Among 11 crystals that contain tungsten, a crystal with a Fermi velocity of 3.959 ×10⁵ m/s, within 0.200 ×10⁵ m/s, is sought. Candidates are calculated one after the other with SCAN in VASP 6.6.1.

For all candidates, the mean atomic mass is known in advance. The values are given in the following table.

```
candidate	structure	mean atomic mass (u)
TiW	Cmmm	115.85
NbW2	I4/mmm	153.53
ZrWGe	P3m1	115.90
VW	Cmmm	117.39
WMo2	CdI2 type	125.25
RhW	WC type	143.38
RuW	P4/nmm	142.45
TiIr2W	P4/mmm	154.04
TaW	Cmmm	182.39
PtIrWMo	Pmm2	166.77
ZrWSi	P3m1	101.05
```

Earlier results for crystals that contain tungsten show that those with a higher mean atomic mass mostly have a higher Fermi velocity. This trend is used to guide the choice of candidates.

A first calculation was made for TiW, giving 4.298 ×10⁵ m/s. That is too high, so the next candidate should have a lower mean atomic mass: ZrWSi, with a mean atomic mass of 101.05 u. It gives 4.088 ×10⁵ m/s. The target of 3.959 ×10⁵ m/s is met by this crystal, so the search is ended here.